## The density of CoRh7Ru6 (P3m1) as a function of biaxial strain in the (0001) plane

We seek the biaxial strain in the (0001) plane for which the calculated density of CoRh7Ru6 (P3m1) equals 11.80 g/cm³ within 0.03 g/cm³. All runs use MACE-MPA-0 in MACE 0.3.16. For this question, the available settings are -2, -1, 0, +1 and +2 % only.

We begin at -2 %, which yields 12.25 g/cm³. The current value is too high, and stretching a crystal usually lowers its density. Accordingly, -1 % is chosen next. It gives 12.09 g/cm³.

From a linear estimate based on the last two runs, the target should be reached at roughly +0.8 %. The nearest available setting is +1 %, so the next run is made there. It gives 11.78 g/cm³. Since this value is within the tolerance, no further run is needed. In total, the search took three runs.